### Searching crystals that contain titanium for a crystal with the wanted mean nearest-neighbour distance

I search 11 crystals that contain titanium for a mean nearest-neighbour distance of 2.204 Å, within 0.030 Å. Each candidate gets its own PBEsol calculation in CP2K. Each candidate's mean atomic mass, already known beforehand, is in the table below.

| candidate | structure | mean atomic mass (u) |
|---|---|---|
| TiWN2 | R-3m | 64.93 |
| ZrHf2TiSe8 | I-42m | 93.99 |
| TiPd4Ge | P-6m2 | 91.03 |
| Zr2TiN3 | P2_1/m | 45.39 |
| TiTaAl2 | I4/mmm | 70.70 |
| TiMo2 | I4/mmm | 79.92 |
| ScTiPt2 | Amm2 | 120.75 |
| TiTaNb2 | Heusler | 103.66 |
| TiAl5Ir | P4/mmm | 53.57 |
| Ti4TaNbRu6 | Amm2 | 89.31 |
| NaTi2BiO6 | C2/m | 42.37 |

The choice follows a trend from earlier results for crystals that contain titanium: a higher mean atomic mass mostly comes with a larger mean nearest-neighbour distance.

For ScTiPt2, the first candidate, the mean nearest-neighbour distance comes out at 2.660 Å. Too high, so I move to a lower mean atomic mass. Ti4TaNbRu6 has 89.31 u and comes out at 2.656 Å. The value is too high. Next is Zr2TiN3, with a lower mean atomic mass of 45.39 u, and it gives 2.188 Å. That is within the tolerance, so this is the crystal the search was for.